Task: find the biaxial strain in the (001) plane at which the mean nearest-neighbour distance of KLaTiO4 (P4/nmm) reached 2.107 Å, within 0.001 Å. Calculations were run with PBEsol in VASP 6.6.1. The runs were limited to -1.6, -0.8, 0, +0.8 and +1.6 %. No other settings were possible.

Started at 0 %. Result: 2.110 Å.

The value so far was too high. Since stretching a crystal usually moves its atoms apart, the next run used -1.6 %, on the side this pointed to, and gave 2.105 Å.

The last two results, joined by a straight line, put the target near -0.96 %. The next run was at -0.8 %, the closest available, and gave 2.107 Å.

That met the target within the tolerance. The search was closed after three runs.

The table below records every run, in the order in which it was carried out.

```
strain (%)  mean nearest-neighbour distance (Å)
0                                         2.110
-1.6                                      2.105
-0.8                                      2.107
```